Which of 8 films that contain silicon has a work function of 4.0 eV, within 0.1 eV? We calculated the work function with PBE in VASP 6.6.1, one candidate at a time. We list below the mean nearest-neighbour distance of each candidate. The values come from earlier calculations.

| candidate | crystal structure | film | mean nearest-neighbour distance (Å) |
|---|---|---|---|
| NiSi2(111) | fluorite | 15.7 Å | 2.339 |
| VW2Si4Ge2(010) | Fmmm | 12.0 Å | 2.574 |
| Co2IrRuSi4(001) | – | 9 Å, Ru at the surface | 2.339 |
| NiSi(001) | Pnma | 11.2 Å | 2.285 |
| ZrSi(010) | Pnma | 5.7 Å | 2.553 |
| Co2PdIrSi4(001) | – | 9 Å, Pd at the surface | 2.369 |
| Pt2SiGe(100) | Pmn2_1 | 7.3 Å | 2.421 |
| LaPt2SiGe(100) | P4/nmm | 8.7 Å | 2.597 |

Among films that contain silicon, a larger mean nearest-neighbour distance mostly goes with a smaller work function, according to earlier results. This trend guided the search. The first calculation, for Pt2SiGe(100), gives 4.7 eV. To lower the result, we chose LaPt2SiGe(100), whose mean nearest-neighbour distance is larger (2.597 Å). This gives 4.0 eV. The result is within the tolerance, so the search ends with this crystal after two runs.